## Finding the strain along [1-100] under uniaxial stress that gives Mg4Zn3O7 (R-3m) the wanted volume per atom

This memo describes a search for the strain along [1-100] under uniaxial stress at which Mg4Zn3O7 (R-3m) has a volume per atom of 9.94 Å³, within 0.01 Å³. Each run is a calculation with SevenNet-0 in SevenNet. The available settings are limited to -1.5, 0, +1.5 and +3 %, and no runs are possible between or beyond them.

At 0 %, the first calculation gives 9.88 Å³. With the result too low, the choice of the next setting follows from the fact that stretching a crystal usually gives it more volume. Running +1.5 % gives 9.94 Å³. With this result inside the tolerance, the search for 9.94 Å³ is complete after two runs.